## The biaxial strain in the (0001) plane needed for a chosen mean nearest-neighbour distance in MoS2 (P6_3/mmc)

For MoS2 (P6_3/mmc), which biaxial strain in the (0001) plane brings the mean nearest-neighbour distance to 2.390 Å, within 0.001 Å? We calculate it with PBE+D3(BJ), using GPAW 26.7.0. Only -4.5, -3, -1.5 and 0 % are possible settings for a run here.

Starting from 0 %, we obtain 2.399 Å. The current value is too high, and stretching a crystal usually moves its atoms apart. So the next run uses −3 %. The result is 2.381 Å. From the last two runs, a straight line gives about −1.5 %. Closest available is −1.5 %, which gives 2.390 Å. This is close enough to 2.390 Å, within the tolerance. The search ends after three runs.